### Adjusting the mean nearest-neighbour distance of Cd3HgTe4 (Cm) by share of Te replaced by S

For Cd3HgTe4 (Cm), the task is to locate the share of Te replaced by S that gives a mean nearest-neighbour distance of 2.61 Å, with a tolerance of 0.01 Å. The runs are done with Stillinger-Weber in LAMMPS 22 Jul 2025. The calculations can only be run at the following settings: 0, 25, 50, 75 and 100 %.

The first run, at 75 %, gives 2.56 Å.

This value lies below the target. One run alone does not tell us in which direction to go, so we try 50 % next and obtain 2.61 Å.

The result therefore meets the target of 2.61 Å within the tolerance, and we end the search.